## Selection by elastic constant C13 among crystals that contain boron

Target: an elastic constant C13 of 132.3 GPa within 4.0 GPa, among 12 crystals that contain boron. Each candidate is calculated in turn with PBEsol in VASP. Earlier calculations provide the formation energy of every candidate, listed below.

| candidate | formation energy (eV/atom) |
|---|---|
| AlB2N3 (P3m1) | -1.0851 |
| InBAs2 (P-4m2) | 0.1985 |
| HfB2 (P6/mmm) | -1.0948 |
| CaSnB2O6 (R-3) | -2.5106 |
| TaB2 (P6_3/mmc) | -0.7045 |
| Al2BAs2P (I-4m2) | -0.1847 |
| GaB2P3 (I-4m2) | -0.2386 |
| Hf3TiB8 (P6/mmm) | -1.0857 |
| GaBN2 (R3m) | -0.6012 |
| TiNbB (P3m1) | -0.2477 |
| GaInB2N4 (I-4) | -0.5700 |
| AlBP2 (P3m1) | -0.1972 |

In earlier results for crystals that contain boron, the elastic constant C13 is mostly lower where the formation energy is higher. Candidates are chosen accordingly.

First candidate: GaB2P3, giving 76.0 GPa. Too low, hence a lower formation energy. HfB2, at -1.0948 eV/atom, gives 133.6 GPa. The value falls inside the tolerance, so the search stops with this crystal.